## Pressure and the lattice parameter c of CuSbSeO (R3m)

Goal: find the pressure at which the lattice parameter c of CuSbSeO (R3m) reaches 15.96 Å, within 0.04 Å. Calculations with SevenNet-l3i5 in SevenNet 0.13.0 are used to answer this. Only 0, 2, 4 and 8 GPa are available as settings for the runs.

At 0 GPa, the first calculation returns 16.41 Å. Current result is too high, and pressure usually shortens the lattice parameters. That points to 2 GPa, which comes out at 16.17 Å.

Fitting a straight line to the last pair of runs points to about 3.8 GPa. At 4 GPa, the nearest setting on offer, the result is 15.98 Å. That is within tolerance, so the search stops here.